The question was at which strain along [0001] under uniaxial stress the volume per atom of Mg2TiSiO6 (R3) reaches 9.558 Å³, within 0.010 Å³. We answered it with MACE-MPA-0 calculations in MACE. Calculations could be set up at -3.6, -2.4, -1.2 and 0 % and at no other settings.

Starting at 0 %, we obtained 9.793 Å³. Because stretching a crystal usually gives it more volume and the last result was too high, the next setting followed directly: -1.2 %. Its run gave 9.712 Å³.

A straight line through the last two runs reached the target at about -3.5 %. The nearest available setting was -3.6 %, which gave 9.553 Å³. The value was within the tolerance, so we stopped after three runs.